This search goes through 13 films with (010) faces that contain oxygen, calculating one electron affinity at a time with PBEsol in GPAW, until one comes within 0.20 eV of 3.99 eV.

We start from the band gap of each candidate, which earlier calculations have already provided:

| candidate | crystal structure | film | band gap (eV) |
|---|---|---|---|
| GeTe2O6(010) | P2_1/c | 10.3 Å | 2.52 |
| HfO2(010) | P2_12_12 | 5.1 Å | 2.17 |
| Si3GeO8(010) | Immm | 9.0 Å | 3.03 |
| Y2HfSiO7(010) | Cm | 4.6 Å | 3.28 |
| Y2Si2O7(010) | P2_1/c | 5.4 Å | 3.76 |
| SiGeN2O(010) | Cm | 8.9 Å | 1.96 |
| SiO2(010) | Pna2_1 | 7.0 Å | 3.67 |
| Pt2GeCO2(010) | Pc | 10.8 Å | 0.51 |
| Hf2In2O7(010) | C2/m | 4.5 Å | 2.52 |
| In2O3(010) | Pbcn | 11.1 Å | 0.34 |
| Pb2O3(010) | Cmcm | 22.2 Å | 1.07 |
| LuTaO4(010) | P2/c | 10.8 Å | 4.07 |
| TiO2(010) | Pnma | 7.5 Å | 3.35 |

The choice of candidate is guided by earlier results for films with (010) faces that contain oxygen, in which a larger band gap mostly came with a smaller electron affinity. The search starts with Pt2GeCO2(010), which gives 5.68 eV. The value lies above the target. We therefore choose a crystal with a larger band gap, namely SiGeN2O(010) (1.96 eV), which gives 4.45 eV. That is too high. Moving to a larger band gap, we take Hf2In2O7(010), whose band gap is 2.52 eV. Its result is 4.07 eV. This result meets the tolerance, so this crystal is the one we wanted.